The aim is a mean nearest-neighbour distance of 1.959 Å (tolerance 0.001 Å) for MgZnO2 (Cmmm), to be reached by adjusting the biaxial strain in the (001) plane. All runs are carried out with LAMMPS at the rigid-ion Morse level. No settings other than -1.6, -0.8, 0, +0.8 and +1.6 % are available for runs.

The initial run is carried out at −0.8 % and gives 1.954 Å.

A value that is too low has been obtained up to this point. Given that stretching a crystal usually moves its atoms apart, the next run is made at +0.8 %. The result is 1.959 Å. With 1.959 Å at +0.8 %, the result lies within the tolerance, and the search ends after two runs.